### Selecting one of the crystals of four elements by its shear modulus

A shear modulus of 57 GPa, within 3 GPa, is sought among 10 crystals of four elements. Candidates are calculated one after another with PET-OMat-S in UPET. Earlier calculations provide the volume per atom of all candidates. They are collected in the table below.

| candidate | structure | volume per atom (Å³) |
|---|---|---|
| CoAgSiGe | Pmc2_1 | 15.2 |
| YSc2In3N6 | C2 | 12.8 |
| MgMnC2O6 | R-3 | 10.2 |
| TiAl2CoPt2 | Amm2 | 14.2 |
| Ta4CrRu3N4 | I4mm | 12.0 |
| AlGa3P3N | Pmm2 | 18.0 |
| Al3Ga3Sb4As2 | Pc | 28.0 |
| GaBAsP | Pmm2 | 17.2 |
| SrLiAl3P4 | P-43m | 22.8 |
| Zn3Hg2Se3S2 | R3m | 24.9 |

In crystals of four elements, the volume per atom and the shear modulus mostly move in opposite directions, as earlier results show. Those with a larger volume per atom thus tend to have a lower shear modulus. This guided the search.

First, YSc2In3N6 is tried. It gives a shear modulus of 95 GPa.

This exceeds the target. AlGa3P3N is chosen next, since its volume per atom of 18.0 Å³ is larger. The result is 57 GPa.

This crystal is the one sought. The search needed two runs in total.